At which biaxial strain in the (111) plane does the Fermi velocity of TaC (rock salt) reach 9.93 ×10⁵ m/s, within 0.01 ×10⁵ m/s? Calculations with PBEsol in ABINIT answer this. Calculations are available only at -3.6, -2.4, -1.2 and 0 %.

The search begins at 0 %, giving 9.81 ×10⁵ m/s.

The first run used an extreme setting and gave a value that is too low, which leaves settings on one side only. The next is -1.2 %, giving 9.86 ×10⁵ m/s.

A straight line through the last two runs reaches the target at about -2.9 %. The nearest available setting, -2.4 %, gives 9.90 ×10⁵ m/s.

By a straight line through the last two results, the target lies at about -3.3 %. Run at the nearest setting, -3.6 %: 9.93 ×10⁵ m/s.

This meets the target within the tolerance, and no further runs are needed.